A formation energy of -0.368 eV/atom, within 0.030 eV/atom, was sought among 13 crystals of space group Cm that contain sulfur by calculating one candidate at a time with PBE+D3(BJ) in GPAW.

The candidates are listed below together with their volume per atom, as determined in earlier calculations.

<table>
<tr><th>candidate</th><th>volume per atom (Å³)</th></tr>
<tr><td>NbMo2S6</td><td>17.32</td></tr>
<tr><td>Ta2Se3S</td><td>20.66</td></tr>
<tr><td>In4TeSe2S</td><td>29.74</td></tr>
<tr><td>Sn2Te2SeS</td><td>26.97</td></tr>
<tr><td>W3Se2S4</td><td>18.14</td></tr>
<tr><td>ZrMo2S6</td><td>18.21</td></tr>
<tr><td>Hf3Te2Se3S</td><td>25.48</td></tr>
<tr><td>BiSb3Te3Se2S</td><td>28.94</td></tr>
<tr><td>NbSn2Se2S4</td><td>22.79</td></tr>
<tr><td>Nb2WMoS8</td><td>17.69</td></tr>
<tr><td>TaV2AsS6</td><td>18.65</td></tr>
<tr><td>Ga4Te2SeS</td><td>26.51</td></tr>
<tr><td>Sn2TeSeS2</td><td>25.36</td></tr>
</table>

Earlier results for crystals of space group Cm that contain sulfur show that those with a larger volume per atom mostly have a higher formation energy. This relation was used to guide the choice of candidates. The first candidate is W3Se2S4, whose formation energy was calculated as -0.827 eV/atom. A crystal with a larger volume per atom was needed after this low value, and Sn2TeSeS2, at 25.36 Å³, was calculated, giving -0.370 eV/atom. Since the result corresponds to the target of -0.368 eV/atom, this crystal was taken as the one sought.